This entry determines the biaxial strain in the (001) plane at which SnSiO4 (Cmmm) attains a mean nearest-neighbour distance of 1.8512 Å, within a tolerance of 0.0010 Å. The calculations use r2SCAN+D3(BJ) and were run in VASP. The available settings are restricted to 0, +0.8, +1.6 and +2.4 %, and no intermediate values can be computed.

Starting at 0 %, one obtains 1.8293 Å.

The next run uses +0.8 % and gives 1.8363 Å. This setting was chosen because the value so far was too low, and stretching a crystal usually moves its atoms apart.

According to a straight line through the last two points, the target lies at about +2.50 %. Of the available settings, +2.4 % is nearest. It yields 1.8511 Å.

This value lies within the tolerance, so no further runs are needed.